Which of 13 films that contain ruthenium has a density of states near the Fermi level of 0.58 states/eV per atom, within 0.03 states/eV per atom? The density of states near the Fermi level is calculated with PBEsol in CP2K, one candidate at a time. The mean nearest-neighbour distance of each candidate is known from earlier calculations and is listed below.

```
candidate           crystal structure                     film  mean nearest-neighbour distance (Å)
RhRu(0001)                          –   9 Å, Rh at the surface                                2.610
Cu2Ru3(111)                         –  11 Å, Cu at the surface                                2.630
RuB2(100)                        Pmmn                    8.6 Å                                1.887
TaVRu2(110)                    P4/mmm                   10.3 Å                                2.562
NiRu2(10-10)                        –   7 Å, Ni at the surface                                2.525
VRuO4(010)                       Cmmm                    9.9 Å                                1.870
RuO2(100)                      rutile                   11.2 Å                                1.925
Ni2Ir7Ru5Si14(110)                  –  15 Å, Ni at the surface                                2.455
TaAlRu2(110)                   P4/mmm                    6.5 Å                                2.591
IrRuSi2(110)                        –  15 Å, Ru at the surface                                2.472
RuWO4(100)                       Cmmm                   10.2 Å                                1.913
TaNbRu2(110)                   P4/mmm                    4.3 Å                                2.601
Ru2SiGe(100)                   Pmn2_1                    8.9 Å                                2.407
```

For films that contain ruthenium, earlier results indicate that a larger mean nearest-neighbour distance mostly goes with a higher density of states near the Fermi level. The search uses this relation. The calculation for RuB2(100), the first candidate, gives a density of states near the Fermi level of 0.29 states/eV per atom. A candidate with a larger mean nearest-neighbour distance should bring the value up. The next one is Ru2SiGe(100), whose mean nearest-neighbour distance is 2.407 Å, and it gives 0.85 states/eV per atom. A candidate with a smaller mean nearest-neighbour distance should bring the value down. The next one is RuO2(100), whose mean nearest-neighbour distance is 1.925 Å, and it gives 0.60 states/eV per atom. This crystal is the one sought, and the search ends.